A screen of films with (11-20) faces for a chosen electron affinity

We search 10 films with (11-20) faces for an electron affinity of 3.91 eV, within 0.09 eV, and calculate the electron affinity for one candidate at a time with WC in GPAW 26.7.0. We first relax all structures with PBEsol and then carry out the calculations on them.

The table below lists the band gap for each candidate, taken from earlier calculations.

```
candidate        crystal structure    film  band gap (eV)
ScAlN2(11-20)                 P3m1   6.7 Å          2.300
In2AsN(11-20)                  R3m   5.8 Å          0.255
AlP(11-20)                wurtzite   5.8 Å          1.251
Li3AgPCl(11-20)                R3m  10.6 Å          1.483
Zn2TeS(11-20)                  R3m   8.1 Å          1.909
AlGaPN(11-20)                 P3m1   8.6 Å          1.090
BaCaS2(11-20)                 R-3m   6.3 Å          1.405
HgCdTe2(11-20)                 R3m   6.9 Å          1.112
BiSb(11-20)                    R3m   6.7 Å          0.188
In3SbPN(11-20)                P3m1   8.1 Å          0.216
```

Among films with (11-20) faces, a larger band gap mostly goes with a smaller electron affinity, according to earlier results. This guides which candidate I pick next.

For the first candidate, ScAlN2(11-20), we obtain 2.12 eV. Because the result is too low, we move to a smaller band gap and choose AlGaPN(11-20) (1.090 eV). Its result is 3.88 eV. This matches 3.91 eV within the tolerance, so the search ends here after two runs.